Search among crystals of space group R-3m that contain germanium for a set density of states near the Fermi level

There are 11 crystals of space group R-3m that contain germanium. We need one with a density of states near the Fermi level of 0.321 states/eV per atom within 0.020 states/eV per atom. Each candidate is run separately with PBE in SIESTA 5.4.2. Geometry relaxation was done with a different method, PBEsol, before these calculations.

The search starts from the known mean atomic mass of each crystal, listed here.

| candidate | mean atomic mass (u) |
|---|---|
| Ir6GeAs | 162.61 |
| Os6GeAs | 161.12 |
| CrFeCu4Ge2 | 63.41 |
| CrFeRh4Ge2 | 83.09 |
| CoNiRu2Ge4 | 76.29 |
| CrFeIr4Ge2 | 127.75 |
| Li4InAgGe2 | 49.46 |
| Fe6GeAs | 60.33 |
| GeP3 | 41.39 |
| CoGe | 65.78 |
| Ru6GeAs | 94.25 |

In earlier results for crystals of space group R-3m that contain germanium, mean atomic mass and density of states near the Fermi level mostly rise together. A higher mean atomic mass points to a higher density of states near the Fermi level. The next candidate is picked on that basis. We start with CrFeCu4Ge2. Result: 0.610 states/eV per atom. Too high, so we look for a lower mean atomic mass. GeP3 has 41.39 u. It gives 0.215 states/eV per atom. Linear estimate from the last two results: mean atomic mass near 47.30 u. Closest remaining candidate: Li4InAgGe2, at 49.46 u. Result: 0.311 states/eV per atom. This is the crystal that was looked for. The search ends after three runs.